To identify the biaxial strain in the (001) plane giving a mean nearest-neighbour distance of 1.9922 Å (tolerance 0.0020 Å) for ZrHf2TiO8 (I-42m), we performed PBE calculations in VASP 6.6.1 at several settings. Runs are available at 0, +1, +2 and +3 % and at no other settings.

Starting at 0 %, we obtain 1.9826 Å. The current value is too low. As stretching a crystal usually moves its atoms apart, the appropriate next setting is +2 %, and this yields 2.0034 Å. A linear estimate based on the last two points places the target near +0.9 %. We therefore ran at +1 %, the closest setting available, and obtained 1.9929 Å. With the target of 1.9922 Å now matched within the tolerance, the search ends after three runs.